The question here is which strain along [001] under uniaxial stress brings the density of states near the Fermi level of AlFeCo2 (Heusler) to 0.338 states/eV per atom, within 0.006 states/eV per atom. We answer it with HSE06 calculations in the unnamed code. The choice is limited to the settings that can actually be calculated, namely -3.6, -2.4, -1.2 and 0 %.

The search opens at 0 %, with a result of 0.401 states/eV per atom. The opening run sat at one end of the range of settings, and its value was too high. With only one direction left to explore, we move to −1.2 %, which produces 0.341 states/eV per atom. This meets the target of 0.338 states/eV per atom within the tolerance, so no further runs are needed. In all, the search took two runs.